This section follows a search for the share of Pt replaced by Pd at which the bulk modulus of PtS (P4_2/mmc) equals 129 GPa within 2 GPa, using PBEsol in VASP. Runs exist for 0, 25, 50, 75 and 100 % and for no other settings, so the question has to be answered on this grid.

At 75 %, the starting point, the result is 122 GPa.

Too low, then. To learn which way to go, a second run is made at 25 %, and it gives 140 GPa.

Drawing a straight line through the last two results, we expect the target near 56 %. We run the closest available setting, 50 %, and obtain 130 GPa.

This is within the tolerance of the target, so the search ends here.